Which of the 8 crystals that contain aluminium has a band gap of 4.423 eV, to within 0.200 eV? The band gap is calculated for one candidate at a time with HSE06 in VASP 6.6.1. These calculations start from structures that had already been relaxed with PBEsol.

Below, the candidates are listed together with their mean atomic mass, which is known beforehand.

```
candidate	structure	mean atomic mass (u)
Al3InSb2As2	Pm	73.6
Al5GaN6	R3	24.1
Al3In3Sb2As2P2	Cm	73.4
ScZnAlO4	R3m	28.8
HfAlPd2	Heusler	104.6
La2LuAlO6	Pm	57.6
YAlInN3	P2_1	45.5
Al2In4Sb3N3	P3m1	76.7
```

Earlier results for crystals that contain aluminium show that those with a higher mean atomic mass mostly have a smaller band gap, and this guides the choice of the next candidate.

The first candidate is Al3InSb2As2, with a calculated band gap of 1.378 eV. Too low. The next choice is ScZnAlO4, whose mean atomic mass of 28.8 u is lower, and it yields 5.080 eV. A linear estimate from the last two results suggests a mean atomic mass of roughly 36.8 u. The nearest remaining candidate is YAlInN3, at 45.5 u, which yields 3.213 eV. The search ends here without a match. On the basis of the results so far and the rule guiding the search, the wanted crystal should have a mean atomic mass between 28.8 u and 45.5 u, but none of the candidates not yet calculated falls in that range. The closest result was that of ScZnAlO4, at 5.080 eV.